Among 15 crystals with the bcc structure, which one reaches a Drude plasma energy of 6.06 eV, within 0.20 eV? Calculations with PBEsol in VASP 6.6.1 go through them one at a time. Each candidate's volume per atom is available from earlier work, summarised here:

\begin{tabular}{lr}
\hline
candidate & volume per atom (Å³) \\
\hline
Cr & 11.12 \\
Mo & 15.36 \\
Sn & 26.15 \\
Zr & 21.82 \\
Na & 35.85 \\
K & 70.91 \\
Li & 20.08 \\
Ag & 16.75 \\
Ti & 16.48 \\
Co & 10.53 \\
Sr & 51.23 \\
Ta & 17.66 \\
Rb & 86.02 \\
Ba & 58.14 \\
W & 15.71 \\
\hline
\end{tabular}

For crystals with the bcc structure, earlier data suggest the volume per atom and the Drude plasma energy mostly move in opposite directions: a larger volume per atom usually means a lower Drude plasma energy. This steers the search. First up is Sr, which gives 2.53 eV. Below target. Next is Ag, chosen for its smaller volume per atom (16.75 Å³), and it gives 9.28 eV. The last two results, taken on a straight line, suggest a volume per atom of roughly 33.20 Å³. Nearest to that among the rest is Na (35.85 Å³), giving 6.09 eV. This is the crystal we were looking for, found after three runs.